Which of 11 crystals that contain lanthanum has a band gap of 0.79 eV within 0.10 eV? Candidates are calculated one at a time with PBEsol in VASP 6.6.1.

Formation energy for each candidate, from earlier calculations:

| candidate | formation energy (eV/atom) |
|---|---|
| LaAl2BiO6 (R32) | −2.8255 |
| LaScAl2O6 (R3) | −3.3604 |
| LiLaV2O7 (I-4m2) | −2.7031 |
| LaHg2 (P6/mmm) | −0.5915 |
| Ca3LaTa3O12 (R3m) | −3.1254 |
| RbLaTiO4 (I4mm) | −2.9671 |
| La2AsN (P3m1) | −1.0294 |
| LaGa4In2 (Cmm2) | −0.3239 |
| CaLaBi (I4/mmm) | −0.7783 |
| LaTiGe (P4/nmm) | −0.6475 |
| Li3La3Si4 (Amm2) | −0.2566 |

For crystals that contain lanthanum, earlier results show that those with a higher formation energy mostly have a smaller band gap. The next candidate is chosen on this basis. LaScAl2O6 is calculated first. Its band gap is 4.44 eV. Since the value exceeds the target, LaTiGe is chosen next for its higher formation energy of −0.6475 eV/atom. Result: 0.00 eV. By a linear estimate from the last two results, the target lies at a formation energy near −1.1302 eV/atom. La2AsN, at −1.0294 eV/atom, is the closest remaining candidate and gives 0.74 eV. This crystal meets the target of 0.79 eV within tolerance. The search ends after three runs.